A survey of crystals of four elements in pursuit of a target density

Calculations with PET-OMat-S in UPET 0.3.1 are used to identify which of 11 crystals of four elements reaches a density of 8.1 g/cm³, within 0.2 g/cm³. The candidates are treated one at a time. For each candidate, the mean atomic mass is available in advance, as shown here.

```
candidate    structure  mean atomic mass (u)
Zn2GeSnAs4        Aem2                 77.72
CsLiCoF4        P4/mmm                 39.25
ZrNbPb2O6       P4/mmm                 69.45
Zn2AuPdGe2         R3m                 96.57
Zr4Pd3PtGe4         Pm                 97.48
Mg3Hg3SeS5        P3m1                 76.16
Ta3Nb2VN6          P-6                 71.97
Si2GeSnC2         Imm2                 45.26
CoCuAg4Sn2          Pm                 98.92
Sr2NbGaN4         P4mm                 49.24
Ti4PdPt3Si8         Pm                 69.24
```

Among crystals of four elements, previous calculations indicate that a higher mean atomic mass usually goes with a higher density. This trend informs which candidate to examine next.

The first calculation, for Ta3Nb2VN6, yields 10.6 g/cm³. The result exceeds the target, and the search turns to a lower mean atomic mass. The choice is Sr2NbGaN4, at 49.24 u, which yields 5.3 g/cm³. The last result lies below the target, which points to a crystal with a higher mean atomic mass. ZrNbPb2O6, at 69.45 u, produces 8.1 g/cm³. This crystal fulfils the requirement, and no further candidates need to be examined.